The task is to find the biaxial strain in the (001) plane at which the volume per atom of Mn2FeCo (Immm) reaches 11.065 Å³, within 0.020 Å³. Calculations with PBEsol in VASP 6.6.1 answer it. Settings are fixed in advance. They are 0, +0.8, +1.6 and +2.4 %, and runs are possible at these only.

The opening run uses 0 %. It yields 10.725 Å³. So far the result is too low. Since stretching a crystal usually gives it more volume, the search moves to +0.8 %. That run gives 10.837 Å³. A linear estimate from the last two runs points to about +2.43 %. The closest setting that can be used is +2.4 %. The result there is 11.060 Å³. The target is met. The search ends here, after three runs.